**A wanted maximum zone-centre phonon frequency without LO shift within a set of crystals that contain phosphorus**

Which of these 12 crystals that contain phosphorus has a maximum zone-centre phonon frequency without LO shift of 528.6 cm⁻¹, within 6.0 cm⁻¹? We calculate the maximum zone-centre phonon frequency without LO shift with PBE in VASP 6.6.1, one candidate at a time. The table below lists the mean atomic mass of each candidate, which is already known.

\begin{tabular}{lrr}
\hline
candidate & structure & mean atomic mass (u) \\
\hline
Na2AuP & Cmcm & 68.5 \\
GaP & R-3m & 50.3 \\
In5AsP4 & R3m & 77.3 \\
Ga4As3P & Pmm2 & 66.8 \\
BeCuP & P4/nmm & 34.5 \\
Al2InAsP2 & Cm & 50.9 \\
Ni2PI & P-6m2 & 68.8 \\
CaCd2P2 & P-3m1 & 65.4 \\
YAlP2 & P3m1 & 44.5 \\
BaCu2PCl & I4mm & 66.2 \\
TaNbAsP & Pc & 94.9 \\
GaSb2P3 & P3m1 & 67.7 \\
\hline
\end{tabular}

Earlier results for crystals that contain phosphorus suggest a trend: a higher mean atomic mass usually comes with a lower maximum zone-centre phonon frequency without LO shift. The choice of candidates follows this trend.

For GaSb2P3, our first candidate, the calculation gives 387.9 cm⁻¹.

We fell short, so next comes BeCuP, whose mean atomic mass of 34.5 u is lower. Its result is 529.7 cm⁻¹.

This result agrees with 528.6 cm⁻¹ within the tolerance, and the search ends with this crystal after two runs.